This search looks among 12 crystals that contain zinc for one whose minimum direct gap is 1.395 eV within 0.090 eV, calculating candidates one by one with optB86b-vdW in VASP 6.6.1. Earlier calculations provide the formation energy for every candidate, as summarised below.

| candidate | structure | formation energy (eV/atom) |
|---|---|---|
| ZnS | wurtzite | −0.91 |
| Zn3PbTeSe2S | Pm | −0.50 |
| Mg3ZnO4 | P4/mmm | −2.61 |
| ZnSiAsP | I2_12_12_1 | −0.23 |
| Mg2Zn3SeS4 | R3m | −1.09 |
| Mg3ZnO4 | Cmmm | −2.61 |
| Mg2ZnO3 | P-6m2 | −2.45 |
| ZnTe | zinc blende | −0.41 |
| MgZn3TeSe2S | Pm | −0.74 |
| Zn5Se3S2 | I-4m2 | −0.76 |
| Ca2ZnO3 | P-6m2 | −2.51 |
| Zn3GeTeSe2S | Pm | −0.47 |

Earlier results for crystals that contain zinc show that those with a higher formation energy mostly have a smaller minimum direct gap, and this guided the choice of candidates.

The first candidate is ZnTe, whose minimum direct gap comes out as 1.107 eV. The value falls short of the target, so the next candidate has a lower formation energy. This is MgZn3TeSe2S, with −0.74 eV/atom, and it gives 0.563 eV. Against the rule of thumb, the step to MgZn3TeSe2S moved the result away from the target. The formation energy is therefore not all that matters, and we carry on. Since the result lies below the target, we turn to a crystal with a lower formation energy, namely Mg2Zn3SeS4 (−1.09 eV/atom), which yields 1.759 eV. A linear estimate from the last two results places the target near a formation energy of −0.98 eV/atom, so we take ZnS, the closest remaining candidate at −0.91 eV/atom, which yields 2.099 eV. The result for ZnS runs against the rule of thumb and away from the target, indicating that the formation energy does not fully determine it. The search proceeds. To bring the result down, we choose a crystal with a higher formation energy, Zn5Se3S2 at −0.76 eV/atom, which gives 1.411 eV. This crystal therefore meets the target of 1.395 eV, which completes the search after five runs.